Screening point defects in crystals that contain silicon for a given maximum gap near the Fermi level

This section searches 15 point defects in crystals that contain silicon for a maximum gap near the Fermi level of 1.070 eV within 0.200 eV, calculating one candidate after another with r2SCAN+rVV10 in the unnamed code. Values of distance to the site's neighbours for the candidates, from earlier calculations:

```
candidate    crystal structure                      defect  mean distance to neighbours (Å)
In2Si2O7                  C2/m  Bi-doped, cell of 33 atoms                            2.366
Cd2Si2As3P                  C2  Ge-doped, cell of 32 atoms                            2.494
CdCuAgSiTe4                I-4                      20% Pb                            3.077
Si2Ge3Sn                    Cm  Ga-doped, cell of 36 atoms                            2.462
ZrSiO4                  I4_1/a  Sb-doped, cell of 48 atoms                            1.955
Si2N2O                  Cmc2_1  Cd-doped, cell of 40 atoms                            2.118
Si                        Cmcm  Be-doped, cell of 36 atoms                            2.227
SiS2                      Ibam  Bi-doped, cell of 48 atoms                            2.587
RuSi                     P2_13                    6.25% Fe                            2.643
Ni2SiO4                 spinel   P-doped, cell of 56 atoms                            1.555
Ca2SiO4                 I4/mmm   H-doped, cell of 35 atoms                            1.835
Cu2HgSiTe4               I-42m  Au-doped, cell of 40 atoms                            2.719
CdSiP2                   I-42d  Au-doped, cell of 40 atoms                            2.446
Si3Ge11                     Cm  In-doped, cell of 28 atoms                            2.583
Si2Ge3SnN8                  Pm   S-doped, cell of 28 atoms                            2.283
```

Rule from earlier results, limited to point defects in crystals that contain silicon: a larger distance to the site's neighbours mostly goes with a smaller maximum gap near the Fermi level. This rule guides the choice.

1. Bi-doped In2Si2O7 is calculated first. Its maximum gap near the Fermi level is 3.561 eV.
2. Too high. Next: Au-doped Cu2HgSiTe4, with a larger distance to the site's neighbours (2.719 Å). Result: 0.300 eV.
3. From a straight line through the two latest results, the distance to the site's neighbours sought is about 2.636 Å, so RuSi with 6.25% Fe, whose distance to the site's neighbours of 2.643 Å is nearest among those remaining, is calculated next. It gives 0.237 eV.
4. Deviation: the result for RuSi with 6.25% Fe lies further from the target, although its distance to the site's neighbours suggested otherwise. The distance to the site's neighbours is not decisive by itself. The search is continued. Since the value lies below the target, Au-doped CdSiP2 is chosen for its smaller distance to the site's neighbours of 2.446 Å. It yields 1.069 eV.

The tolerance is met, and this crystal is the one looked for. The search took four runs.